### Screening crystals that contain niobium by Debye temperature

Which of 11 crystals that contain niobium has a Debye temperature of 336.5 K, within 10.0 K? To find out, I calculated the Debye temperature of the candidates one at a time with PBE in GPAW. For each candidate, the volume per atom has been calculated previously and is given in the following table.

| candidate | structure | volume per atom (Å³) |
|---|---|---|
| NbAlRu2 | Heusler | 14.768 |
| CaNb2O6 | Fm-3m | 13.712 |
| Ba2LaNbO6 | Fm-3m | 16.726 |
| NbW | Cmmm | 16.882 |
| HfNbC2 | P4/mmm | 11.885 |
| TiNbC2 | P4/mmm | 10.742 |
| Ba2TiNbO6 | Fm-3m | 13.553 |
| TaNb3P4 | C2 | 15.957 |
| NbCo3 | Cu3Au type | 12.002 |
| TaNbTe8 | P422 | 30.204 |
| Nb2BP | P6_3/mmc | 14.148 |

Earlier results for crystals that contain niobium show that those with a larger volume per atom mostly have a lower Debye temperature. I used this to guide the choice of candidates.

For NbCo3, the first candidate, the result was 547.5 K. To bring the value down, the next crystal needed a larger volume per atom. I took NbW, with 16.882 Å³, and the result was 314.4 K. On a straight line through the two latest results, the target corresponds to a volume per atom of about 16.419 Å³. Among the remaining crystals, Ba2LaNbO6 is closest at 16.726 Å³. It gave 343.2 K. This is the crystal I was looking for, so the search ends here.